Search over thickness of a film with (110) faces for the wanted work function of NiH (rock salt)

We want the thickness of a film with (110) faces at which the work function of NiH (rock salt) comes to 4.489 eV, give or take 0.006 eV, and we are finding it with PBE in GPAW. The available settings are 5.3, 10.5, 15.8 and 21.1 Å, and nothing in between can be run.

At 15.8 Å, the starting point, the result is 4.478 eV. Too low so far. To see which way the value moves, we ran a second point at 5.3 Å and got 4.588 eV. Since the target falls between what we got at 5.3 Å and at 15.8 Å, the next run is at 10.5 Å, between the two. The result is 4.492 eV. With that inside the tolerance, we can stop. The search used three runs altogether.